The question considered here is which of 8 crystals of space group Cm reaches a band gap of 3.00 eV to within 0.09 eV. Calculations in VASP with DD-RSH-CAM address it, candidate by candidate. The calculations were performed on crystal structures that had first been relaxed with r2SCAN. For all candidates, the mean atomic mass is known in advance and is given below.

| candidate | mean atomic mass (u) |
|---|---|
| Li3Al2GaO6 | 20.04 |
| MgCd5S6 | 64.89 |
| Zn2AlAgSe3S | 66.82 |
| YScC3N6 | 23.09 |
| Zn2AlAgSeS3 | 55.10 |
| Si2GeSn3N8 | 42.64 |
| MgTaVO6 | 39.13 |
| MgAlGaO4 | 26.43 |

Earlier results for crystals of space group Cm show that those with a higher mean atomic mass mostly have a smaller band gap. This tendency guides the choice of candidates here. Starting with MgAlGaO4, the calculated band gap is 7.18 eV. To lower the result, a candidate with a higher mean atomic mass is selected, namely Zn2AlAgSe3S (66.82 u). It yields 2.96 eV. The result matches the target of 3.00 eV within the tolerance, so this crystal is identified as the one sought.